The question here is at which biaxial strain in the (0001) plane the density of Si3Ge7 (R3m) reaches 4.684 g/cm³, within 0.020 g/cm³, and we answer it with PBEsol calculations in GPAW 26.7.0. What we have to work with is a fixed set of settings, namely -3, -1.5, 0, +1.5 and +3 %.

We start at +1.5 %, which gives 4.363 g/cm³. The value so far is too low, and since stretching a crystal usually lowers its density, the next setting to try is 0 %, which gives 4.466 g/cm³. From the last two runs, a straight line suggests about -3.2 %. So -3 % is next, being the nearest we have, and it comes out at 4.688 g/cm³. That result is within the tolerance, and the search ends.

The following table lists each of these runs, from the first one to the last.

| strain (%) | density (g/cm³) |
|---|---|
| 1.5 | 4.363 |
| 0 | 4.466 |
| -3 | 4.688 |